# Films with (11-20) faces that contain sulfur screened for a given minimum direct gap

We searched 10 films with (11-20) faces that contain sulfur for one with a minimum direct gap of 2.240 eV, within 0.040 eV, calculating the minimum direct gap of each candidate in turn with PBE in the unnamed plane-wave code.

Before the search began, we collected the mean nearest-neighbour distance of each candidate from earlier calculations, as shown in the table.

\begin{tabular}{lrrr}
\hline
candidate & crystal structure & film & mean nearest-neighbour distance (Å) \\
\hline
KYS2(11-20) & R-3m & 10.1 Å & 2.795 \\
MgZn4S5(11-20) & R3m & 3.9 Å & 2.275 \\
Mg2Hg2SeS3(11-20) & R3m & 6.3 Å & 2.455 \\
Pb4SeS3(11-20) & R-3m & 4.3 Å & 2.746 \\
CdHgTeS(11-20) & R3m & 4.5 Å & 2.572 \\
Zn2Hg2TeSe2S(11-20) & R3m & 8.6 Å & 2.480 \\
Cd5SeS4(11-20) & R3m & 4.2 Å & 2.491 \\
Zn3CdSe2S2(11-20) & P3m1 & 8.0 Å & 2.382 \\
Zn3Cd2Te2S3(11-20) & R3m & 4.2 Å & 2.412 \\
Cd3Hg2SeS4(11-20) & R3m & 6.4 Å & 2.525 \\
\hline
\end{tabular}

We used a trend seen in earlier results for films with (11-20) faces that contain sulfur: a larger mean nearest-neighbour distance mostly went with a smaller minimum direct gap.

First, MgZn4S5(11-20) was calculated, giving a minimum direct gap of 3.018 eV. Since the value was too high, the next candidate had a larger mean nearest-neighbour distance. This was Cd3Hg2SeS4(11-20), with a mean nearest-neighbour distance of 2.525 Å, and it gave 1.272 eV. The last two results, joined by a straight line, suggested a mean nearest-neighbour distance of about 2.386 Å. The next run was therefore for Zn3CdSe2S2(11-20), at 2.382 Å, and gave 1.914 eV. No crystal was found. The guiding rule, together with the values obtained so far, narrowed the expected mean nearest-neighbour distance to the range from 2.275 Å to 2.382 Å, yet no candidate left untried lay within it. The nearest value came from Zn3CdSe2S2(11-20), which gave 1.914 eV.